Using PBEsol in SIESTA 5.4.2, we search for the pressure at which the volume per atom of NiAs (NiAs type) equals 13.26 Å³ to within 0.04 Å³. In answering this, we are restricted to the settings at which a run can be made, namely 0, 2.5, 5 and 10 GPa.

Starting at 0 GPa, we obtain 13.99 Å³.

We know that pressure lowers the volume per atom. With the current value too high, this points us toward 5 GPa, and the run there gives 13.61 Å³.

By a linear estimate from the last two runs, the target should lie at about 9.6 GPa. The run at 10 GPa, the nearest setting available, gives 13.24 Å³.

The result therefore lies close enough to the target of 13.26 Å³, and we stop after three runs.